# Minimum direct gap across crystals that contain sulfur: locating a wanted value

The task is to find which of 14 crystals that contain sulfur has a minimum direct gap of 2.4 eV, within 0.1 eV. The minimum direct gap is calculated for one candidate at a time with PBEsol in VASP. The crystal structures were relaxed beforehand with PBE, a different method from the one used for these values. The following table gives the known mean atomic mass of each candidate.

```json
[
  {"candidate": "ZnHgS2", "structure": "Cm", "mean atomic mass (u)": 82.52},
  {"candidate": "GaInS3", "structure": "R-3", "mean atomic mass (u)": 56.14},
  {"candidate": "Zr2HfTiS8", "structure": "P-4m2", "mean atomic mass (u)": 55.44},
  {"candidate": "In2TeS", "structure": "Pmn2_1", "mean atomic mass (u)": 97.32},
  {"candidate": "Na3AsS4", "structure": "P-42_1c", "mean atomic mass (u)": 34.02},
  {"candidate": "HgPbSeS", "structure": "P3m1", "mean atomic mass (u)": 129.71},
  {"candidate": "CdS", "structure": "wurtzite", "mean atomic mass (u)": 72.23},
  {"candidate": "LiBS2", "structure": "I-42d", "mean atomic mass (u)": 20.47},
  {"candidate": "CsK5S6", "structure": "Amm2", "mean atomic mass (u)": 43.40},
  {"candidate": "Pb2SeS", "structure": "R-3m", "mean atomic mass (u)": 131.36},
  {"candidate": "Mg6ZnS7", "structure": "R-3m", "mean atomic mass (u)": 31.12},
  {"candidate": "GeAs2S4", "structure": "Pnma", "mean atomic mass (u)": 50.10},
  {"candidate": "LiScS2", "structure": "R-3m", "mean atomic mass (u)": 29.00},
  {"candidate": "Ga4GeS8", "structure": "C2/m", "mean atomic mass (u)": 46.77}
]
```

The search is guided by a trend seen in earlier results for crystals that contain sulfur. Those with a higher mean atomic mass mostly have a smaller minimum direct gap. We start with Zr2HfTiS8, which gives 0.3 eV. Since the value is too low, we pick LiBS2, whose mean atomic mass is lower at 20.47 u. The calculation gives 2.4 eV. That settles it after two runs: this crystal is the one we were looking for.